The question is at which volume per atom the pressure of Ir (diamond) reaches 19.1 GPa, within 2.0 GPa, and revPBE calculations in the unnamed plane-wave code are used to find it. We can run the calculation at 20.096, 20.97, 23.592 and 24.465 Å³ and at no other setting.

The search begins at 20.97 Å³, which gives 7.8 GPa. Because a smaller volume means a higher pressure, a result that is too low points toward 20.096 Å³. Running that setting gives 17.9 GPa. That falls within the tolerance, so no further runs are needed.